At which share of Se replaced by S does the mean nearest-neighbour distance of CdCu2SnSe4 (I-42m) reach 2.3454 Å, within 0.0050 Å? We answer this with calculations using r2SCAN+D3(BJ)+SOC in the unnamed code. Runs are available at 0, 25, 50, 75 and 100 % and at no other settings.

A first calculation at 0 % yields 2.4564 Å. The value from the first run, made at the end of the range, is too high. The remaining settings all lie on one side, so 25 % comes next. It yields 2.3812 Å. We moved in the right direction, just not far enough. At 50 % we get 2.3726 Å. That was a step the right way but too small. Going on to 75 % gives 2.3535 Å. The last step went the right way but not far enough, so we go further, to 100 %. This gives 2.3420 Å. That is within the tolerance, and no further runs are needed. For the exact value of 2.3454 Å, interpolation between the runs suggests about 92.6 %.